# Selecting from crystals with the half-Heusler structure by their mean nearest-neighbour distances

Among 13 crystals with the half-Heusler structure, we look for one whose mean nearest-neighbour distance comes to 2.6650 Å, allowing 0.0100 Å. The mean nearest-neighbour distance is obtained with optB86b-vdW in VASP, candidate by candidate.

Each candidate's mean atomic mass is known beforehand and appears in the table below.

| candidate | mean atomic mass (u) |
|---|---|
| MgCuBi | 98.94 |
| AlGaAu | 97.89 |
| MnCuSb | 80.08 |
| LiGaGe | 49.76 |
| AlGaCu | 53.42 |
| MnPdSb | 94.37 |
| MgMnBi | 96.07 |
| LiGaSi | 34.92 |
| AlGaCo | 51.88 |
| YHF | 36.30 |
| HfNiSi | 88.42 |
| MnPtSb | 123.93 |
| MgNiBi | 97.33 |

Within crystals with the half-Heusler structure, earlier results show the mean nearest-neighbour distance mostly rising as the mean atomic mass does, so that a higher mean atomic mass points to a larger mean nearest-neighbour distance. This guides the selection.

A first calculation, for YHF, yields a mean nearest-neighbour distance of 2.3304 Å.

Below the target as it is, this result calls for a crystal with a higher mean atomic mass. The choice falls on MgCuBi, with 98.94 u, which gives 2.7629 Å.

Fitting a straight line to the last two results gives about 84.76 u as the mean atomic mass for the target. With 88.42 u, HfNiSi is the nearest candidate left, and it comes out at 2.4921 Å.

A linear estimate from the two latest results places the target near a mean atomic mass of 95.14 u. Among the remaining candidates, MnPdSb (94.37 u) is closest, and its result is 2.6711 Å.

With this result inside the tolerance, the search among the crystals stops here.